## W2SeS3 (single layer): adjusting the strain along a shortest lattice vector under uniaxial stress to obtain a set band gap

This search looked for the strain along a shortest lattice vector under uniaxial stress that gave W2SeS3 (single layer) a band gap of 1.680 eV, within 0.020 eV. The band gap was calculated with PBE, using GPAW. For this question, the available settings were 0, +1, +2 and +4 %, and each run used one of these values.

A first run was made at +4 %. It gave 1.433 eV. With the first result too low at the outermost setting, only one direction was left to search. I then ran +2 %, and it gave 1.620 eV. A linear estimate based on the last two runs gave about +1.4 %. The run at the nearest available setting, +1 %, gave 1.694 eV. This was within the tolerance of the target, so the search ended.